This search targets a formation energy of -0.687 eV/atom (within 0.090 eV/atom) among 13 crystals that contain bismuth. I calculate candidates one by one with PBE in CP2K 2026.2.

The following table lists the mean atomic mass of all candidates, which is known beforehand.

| candidate | structure | mean atomic mass (u) |
|---|---|---|
| InPb2BiO6 | Fm-3m | 83.42 |
| TiBiO3 | cubic perovskite | 60.97 |
| Tl6BiSbO6 | Cm | 118.07 |
| Ta2NbBiO10 | Pm | 58.84 |
| Cd2Bi | cubic Laves | 144.60 |
| LiMgBi | half-Heusler | 80.08 |
| YBiTeO2 | I4mm | 91.50 |
| LaSc2BiO6 | P4/mmm | 53.38 |
| BiFeO3 | R3c | 62.56 |
| LaGaBi2Br3 | P4/mmm | 123.76 |
| KNaBi2O6 | R3 | 57.60 |
| VBi2SbO8 | I-4 | 59.89 |
| In2Bi | P6_3/mmc | 146.21 |

Among crystals that contain bismuth, a higher mean atomic mass has mostly gone with a higher formation energy in earlier results, and I rely on this to choose among the candidates. I begin with In2Bi and find a formation energy of 0.003 eV/atom. The result exceeds the target. I therefore choose LaGaBi2Br3, whose mean atomic mass is lower at 123.76 u, and obtain -0.652 eV/atom. This crystal matches the target of -0.687 eV/atom within the tolerance, so it is the one I was looking for. The search took two runs.